You want to know which of 12 crystals of three elements comes to a density of 3.143 g/cm³, give or take 0.200 g/cm³. I work through them one at a time with PET-OMat-S+D3(BJ) in UPET. Each candidate's mean atomic mass, already known beforehand, is in the table below.

| candidate | mean atomic mass (u) |
|---|---|
| Hg2GeO4 (Fddd) | 77 |
| LiGaS2 (R3m) | 35 |
| Sn3Se2S4 (P-1) | 71 |
| Ga2InSb3 (P6_3mc) | 103 |
| Si3Ge3N8 (R-3m) | 30 |
| Si4Se7S (P3m1) | 58 |
| CdHg3S4 (P3m1) | 105 |
| Cd3HgSe4 (Pm) | 107 |
| CsPt2Se3 (R-3m) | 127 |
| Cd2SeS (Pmc2_1) | 84 |
| TaAsCl8 (P2) | 54 |
| In2SbP (P3m1) | 96 |

Among crystals of three elements, a higher mean atomic mass mostly goes with a higher density, according to earlier results. That guides which candidate I try.

In2SbP goes first, at 5.253 g/cm³. That is too high, so I take a crystal with a lower mean atomic mass next: TaAsCl8, whose mean atomic mass is 54 u. It gives 3.268 g/cm³. That is within the tolerance, so this is the crystal the search was for.